We used VASP 6.6.1 with LAK to work out which biaxial strain in the (010) plane gave Cs2Pb2I3Br3 (Cmmm) a band gap of 1.89 eV, allowing 0.02 eV either way. Before any of this, the crystal structures had been relaxed with PBEsol. Only the settings -0.75, 0, +0.75 and +1.5 % are admissible for the calculations.

We started at 0 % and got 1.92 eV. The value so far was too high. One point could not tell us the direction, so a second run at +1.5 % was needed, and it gave 2.07 eV.

The last move took us away from the target, so next we tried -0.75 %, on the other side. The result was 1.83 eV. In the end no setting worked. The target of 1.89 eV lay between the results for -0.75 % and 0 %, which were neighbours, but neither result fell within the tolerance. The closer one was 0 %, with 1.92 eV. A straight line between the two results reached the target at about -0.25 %.